Which pressure brings the mean nearest-neighbour distance of Ba2TiSnO6 (Fm-3m) to 2.1414 Å? We accept anything within 0.0020 Å. To find out, we run PBEsol in GPAW. There are runs at 0, 2, 4, 6 and 8 GPa. Those are the only settings we can use.

The first run is at 2 GPa. It gives 2.1562 Å. Right now we are too high. From physics, pressure usually brings the atoms closer together. So the next run should use 6 GPa. That run gives 2.1408 Å. That is close enough to the target. The search took two runs. For exactly 2.1414 Å, interpolation between the runs points to about 5.84 GPa.